### Adjustment of the share of In replaced by Ga for a chosen longitudinal speed of sound of InAs (zinc blende)

I searched for the share of In replaced by Ga at which the calculated longitudinal speed of sound of InAs (zinc blende) equals 4.00 km/s within 0.04 km/s. All runs used SevenNet-0 in SevenNet 0.13.0. I could run the calculations only at the following settings: 0, 25, 50, 75 and 100 %.

I began at 50 %, which gave 3.81 km/s. The value was too low. Since one run alone does not indicate the direction, a second run followed at 100 %, giving 4.30 km/s.

A linear estimate from the last two results puts the target near 69 %. I used the closest available setting, 75 %, which gave 4.01 km/s. This is within the tolerance, so the search ended there after three runs.